Which of these 10 crystals of space group Imm2 has a mean nearest-neighbour distance of 2.715 Å, give or take 0.010 Å? One candidate at a time, optB86b-vdW calculations in VASP 6.6.1 answer that.

Already known for every crystal is the mean atomic mass, given in the table below.

| candidate | mean atomic mass (u) |
|---|---|
| Zn2CdSe3 | 80.0 |
| SiGe5 | 65.2 |
| Si5Sn | 43.2 |
| ZnCd2Te3 | 112.2 |
| Zn2CdO3 | 48.5 |
| Zn2CdS3 | 56.6 |
| Y4Te4SeS | 97.7 |
| TaNbAsP | 94.9 |
| W3MoS8 | 75.3 |
| SiGe | 50.4 |

Among crystals of space group Imm2, a higher mean atomic mass mostly goes with a larger mean nearest-neighbour distance, at least in earlier results. That is a useful guide here.

Starting with SiGe5, the result is 2.448 Å. Too low. Moving to a higher mean atomic mass, the next candidate is TaNbAsP at 94.9 u, giving 2.558 Å. That is too low, so a crystal with a higher mean atomic mass comes next: ZnCd2Te3, whose mean atomic mass is 112.2 u. It gives 2.716 Å. Close enough: this is the crystal that was wanted.